# Which of the crystals of three elements has the wanted minimum direct gap

The task is to find a crystal with a minimum direct gap of 0.59 eV, within 0.10 eV, among 12 crystals of three elements. Each candidate is calculated separately with HSE06 in VASP. The calculations start from structures relaxed with another method, r2SCAN.

For each candidate, the mean atomic mass is known in advance, as listed below.

```
candidate	structure	mean atomic mass (u)
Ga3As2P	I-4m2	65.0
TaNbO5	P2_1/m	50.6
Mg6Te5Se	Cmmm	71.9
Cs2TeCl6	Fm-3m	67.3
NaLi2P	Heusler	17.0
SrMg2N2	P-3m1	32.8
NaIO4	I4_1/a	35.6
LiNbO3	R3c	29.6
Al2PN	Pmn2_1	24.7
BaSrSi	half-Heusler	84.3
Ga2InSb3	I-4m2	103.3
LaSO	Cmce	62.3
```

Among crystals of three elements, a higher mean atomic mass has in earlier results mostly gone together with a smaller minimum direct gap. The search draws on this tendency.

The first candidate is SrMg2N2. Its minimum direct gap comes out as 2.93 eV. The value lies above the target. A higher mean atomic mass is called for, and Mg6Te5Se, at 71.9 u, gives 1.25 eV. A straight line through the last two results puts the target at a mean atomic mass of about 87.3 u. Among the remaining candidates, BaSrSi comes nearest with 84.3 u, and it gives 0.60 eV. This value is close enough to the target of 0.59 eV. The search among the crystals ends here.